# How the pressure must be set to reach the wanted minimum direct gap in WMoTe4 (Cm)

Problem: at which pressure does the minimum direct gap of WMoTe4 (Cm) reach 1.28 eV, to within 0.01 eV? This is answered by calculations with GLLB-SC in GPAW. Before these calculations, the structures were relaxed with PBE+D3(BJ). Calculations can only be run at the following settings: 0, 1, 2, 3 and 4 GPa.

At 0 GPa the result is 1.33 eV. The first run, at the outermost setting, gave a value that is too high. With that, the search can only move in one direction. Next comes 1 GPa, with a result of 1.28 eV. This falls within the tolerance, which ends the search.